### Screening crystals that contain aluminium for a target minimum direct gap

Among 10 crystals that contain aluminium, I looked for one with a minimum direct gap of 4.23 eV within 0.20 eV, calculating the minimum direct gap with WC in FLEUR for one candidate at a time. For the geometries, I used structures relaxed beforehand with a different method, HSE06. The candidates and their known mean atomic masses are shown in the table below.

```
candidate,mean atomic mass (u)
AlAgS2 (I-42d),49.74
LuAl2BiO6 (P4/mmm),53.39
AlN (wurtzite),20.49
AlCuSe2 (P6_3/mmc),62.12
Al2O3 (R-3c),20.39
Sr2NbAlO6 (Fm-3m),39.11
AlN (rock salt),20.49
Al2GeSe (I-42d),51.39
Al2CuAsTe2 (I-4m2),74.61
AlBiO3 (R-3c),56.79
```

Among crystals that contain aluminium, a higher mean atomic mass has in earlier calculations mostly gone together with a smaller minimum direct gap, and I relied on this to choose the next candidate. I started the search with AlBiO3, whose minimum direct gap came out as 2.68 eV. This is too low, so I turned to a crystal with a lower mean atomic mass: AlAgS2, whose mean atomic mass is 49.74 u. It gave 1.83 eV. With AlAgS2, the value went the wrong way, despite the rule of thumb. I conclude that the mean atomic mass is not all that counts, and I continued with the remaining candidates. With the result too low, I selected AlN (wurtzite), which has a lower mean atomic mass of 20.49 u. It yielded 4.18 eV. This agrees with 4.23 eV within the tolerance, so no further candidates needed to be examined.